The question for SiSnPbC (Pmm2) is at which strain along [010] under uniaxial stress its Fermi velocity reaches 9.46 ×10⁵ m/s, within 0.02 ×10⁵ m/s. We answer it with r2SCAN+rVV10 calculations in VASP 6.6.1. We did not relax the structures in this step. That had already been done with rev-vdW-DF2. For this study, runs are limited to -2, -1, 0, +1 and +2 %, with nothing in between.

Our first run is at -2 %. It comes out at 9.65 ×10⁵ m/s. Run one was already at the end of the range, and the value was too high. That leaves one direction to go, so the next run used -1 %. Result: 9.56 ×10⁵ m/s. A straight line through the last two runs reaches the target at about +0.1 %. The nearest available setting is 0 %, which gives 9.47 ×10⁵ m/s. That result is within the tolerance, which wraps up the search after three runs.